Strain along [100] under uniaxial stress and the volume per atom of SiGeO4 (I-4)

This search looked for the strain along [100] under uniaxial stress that brought the volume per atom of SiGeO4 (I-4) to 15.968 Å³, within 0.020 Å³, using MACE-MPA-0 calculations in MACE. The calculations could be set up only at the following settings: -3, -2, -1 and 0 %.

The first calculation was done at 0 % and gave 16.273 Å³. The value so far was too high. Since stretching a crystal usually gives it more volume, the next run used −1 %, which gave 16.115 Å³. A linear estimate from the last two runs put the target at about −1.9 %, so the next run was at −2 %, the closest setting available. It gave 15.955 Å³. Since this lay within the tolerance, the search was complete.